Here we look for a crystal with a work function of 5.201 eV, within 0.040 eV, among 11 films with (111) faces that contain rhodium. One candidate at a time is calculated with PBE using VASP 6.6.1.

The table below collects the mean nearest-neighbour distance for all candidates, known from earlier calculations.

\begin{tabular}{lrrr}
\hline
candidate & crystal structure & film & mean nearest-neighbour distance (Å) \\
\hline
CuRh(111) & – & 9 Å, Cu at the surface & 2.6290 \\
Rh3Ir2(111) & – & 11 Å, Ir at the surface & 2.6753 \\
Rh(111) & fcc & 11.1 Å & 2.6812 \\
Co5Rh2(111) & – & 14 Å, Rh at the surface & 2.4855 \\
Rh2Ru3(111) & – & 11 Å, Rh at the surface & 2.6564 \\
Co2Rh3(111) & – & 11 Å, Co at the surface & 2.5647 \\
Nb2Rh3Ir3(111) & – & 9 Å, Rh at the surface & 2.6384 \\
CoRh(111) & – & 9 Å, Co at the surface & 2.5335 \\
PtRh(111) & – & 9 Å, Pt at the surface & 2.6730 \\
HfRh3(111) & Cu3Au type & 4.5 Å & 2.6465 \\
Pt2Rh3(111) & – & 11 Å, Pt at the surface & 2.6673 \\
\hline
\end{tabular}

Since earlier results for films with (111) faces that contain rhodium show that a larger mean nearest-neighbour distance mostly comes with a larger work function, the mean nearest-neighbour distance gives us a hint about where to look.

As a first try, CuRh(111) gives 4.644 eV. That falls short, so the next candidate is Rh(111), with a larger mean nearest-neighbour distance of 2.6812 Å. Its result is 5.177 eV. That value is close enough to the target of 5.201 eV, and this crystal is the one the search was after. It took two runs.